In search of the right strain along [001] under uniaxial stress: the volume per atom of MgCu2 (cubic Laves)

The aim here is to find the strain along [001] under uniaxial stress at which MgCu2 (cubic Laves) attains a volume per atom of 14.105 Å³, to within 0.010 Å³. The answer comes from calculations with PBEsol, run in the unnamed plane-wave code. Within this study, a crystal can be computed at 0, +1.5, +3 and +4.5 % only.

A first calculation at 0 % yields 13.905 Å³. It is well established that stretching a crystal usually gives it more volume. As the current result was too low, the setting +1.5 % was the sensible next choice, and it returned 13.967 Å³. The two latest results, joined by a straight line, suggest about +4.8 %. At +4.5 %, the closest available value, the calculation gives 14.105 Å³. This meets the target within the tolerance, and three runs were needed in all.